## Selecting from crystals of two elements by band gap

This section searches 8 crystals of two elements for a band gap of 7.73 eV, within 0.20 eV. Each candidate is calculated in turn with B3LYP in the unnamed code. A prior relaxation with PBEsol provided the structures for these calculations.

The following table gives the mean atomic mass of each candidate, known beforehand.

| candidate | structure | mean atomic mass (u) |
|---|---|---|
| PbTe | rock salt | 167.4 |
| SnO2 | I-42d | 50.2 |
| TiO2 | Pnma | 26.6 |
| ZnS | wurtzite | 48.7 |
| GeO2 | I-42d | 34.9 |
| Ge3N4 | I-43d | 39.1 |
| SiO2 | I-42d | 20.0 |
| CO2 | I-42d | 14.7 |

For crystals of two elements, earlier results link mean atomic mass and band gap. A higher value of one mostly comes with a lower value of the other. The choice of candidates follows this.

1. The first run is for ZnS. It gives 3.82 eV.
2. Too low a value calls for a lower mean atomic mass. The next candidate is SiO2, at 20.0 u. The result is 7.84 eV.

The target of 7.73 eV is reached within the tolerance. This crystal is the answer, found after two runs.